**Dependence of the minimum direct gap of AlAs (zinc blende) on the biaxial strain in the (001) plane**

For AlAs (zinc blende), the biaxial strain in the (001) plane is varied until the calculated minimum direct gap equals 2.27 eV within 0.02 eV. All runs use r2SCAN in GPAW. Calculations are available only at the settings 0, +0.75, +1.5 and +2.25 %.

Starting at 0 %, the calculation produces 2.62 eV. First run: extreme setting, value too high. Only the settings on one side remain, so +0.75 % comes next. Result: 2.50 eV. A straight line through the last two runs reaches the target at about +2.19 %. The nearest available setting is +2.25 %, which gives 2.27 eV. That result is within the tolerance, and the search is complete after three runs.